# Locating the strain along [0001] under uniaxial stress at which Li7TaO6 (R3) attains a given density

To establish the strain along [0001] under uniaxial stress that gives Li7TaO6 (R3) a density of 4.31 g/cm³ (tolerance 0.01 g/cm³), a series of LDA calculations was performed with Quantum ESPRESSO. Runs are available at 0, +1.5, +3 and +4.5 % and at no other settings.

The first run was performed at 0 % and gave 4.40 g/cm³. The next setting, +1.5 %, was selected on physical grounds: the value so far was too high, and stretching a crystal usually lowers its density. This run gave 4.38 g/cm³.

Since the step did not go far enough, the next point was taken beyond it, at +4.5 %, giving 4.32 g/cm³. The result is within the tolerance, and no further runs were needed. In total the search took three runs.

For reference, the runs described above are summarised below in chronological order.

| strain (%) | density (g/cm³) |
|---|---|
| 0 | 4.40 |
| 1.5 | 4.38 |
| 4.5 | 4.32 |